### Finding the thickness of a film with (001) faces that gives KNaTe (Pnma) a chosen ionisation energy

We look for the thickness of a film with (001) faces at which the ionisation energy of KNaTe (Pnma) reaches 3.503 eV within 0.020 eV, and answer this with PBEsol calculations in Quantum ESPRESSO 7.5. The calculations start from crystal structures relaxed with PBE. Only the settings 4.7, 9.4, 14.1 and 18.8 Å are open to calculation.

The search begins at 18.8 Å, where the result is 3.592 eV. A first result above the target at the outermost setting leaves only one direction open. The search therefore turns to 9.4 Å and finds 3.509 eV. The result meets the target within the tolerance, and the search stops after two runs.